Using HSE06 in VASP 6.6.1, I search for the pressure that gives LuScSi2O7 (C2) a minimum direct gap of 6.735 eV, with a tolerance of 0.008 eV. For the structures, I used the result of a relaxation with r2SCAN done before these runs. Calculations can be run at 0, 2, 4 and 8 GPa, but not at values in between or beyond these.

Starting at 8 GPa, I get 6.848 eV. Because the first run, at the end of the range, gave a value that was too high, I could only move in one direction. I chose 4 GPa and obtained 6.781 eV. From the last two runs, a linear estimate gives roughly 1.3 GPa. I use 2 GPa, as close as the settings allow, and get 6.735 eV. This result is close enough to the target of 6.735 eV, and I end the search after three runs.